We look for a crystal with a density of 2.7 g/cm³, within 0.2 g/cm³. There are 11 crystals that contain sodium to choose from. Each candidate is calculated on its own, with r2SCAN in VASP.

Each candidate has a known mean atomic mass. You find it in the following table.

```
candidate          structure  mean atomic mass (u)
NaY2FeO6                 R-3                 35.26
NaMnF3      cubic perovskite                 26.98
NaLiY2Se4                 Cm                 65.45
NaPb                    R-3m                115.09
Cs2NaAlCl6             Fm-3m                 52.85
Na2LiF6                 P321                 18.55
NaLaHfSnO6               I-4                 55.51
NaO                   P4/mmm                 19.49
NaCu7O4                 C2/m                 44.32
NaHS                  P2_1/m                 18.69
K3Na3Bi2               P-6m2                 75.53
```

Earlier results for crystals that contain sodium show a pattern. Those with a higher mean atomic mass mostly have a higher density. This guides our choice. We start with NaMnF3. Its density comes out as 3.2 g/cm³. The value is above the target. So the next crystal should have a lower mean atomic mass. Na2LiF6 has 18.55 u, and it gives 2.8 g/cm³. This is the crystal we were looking for.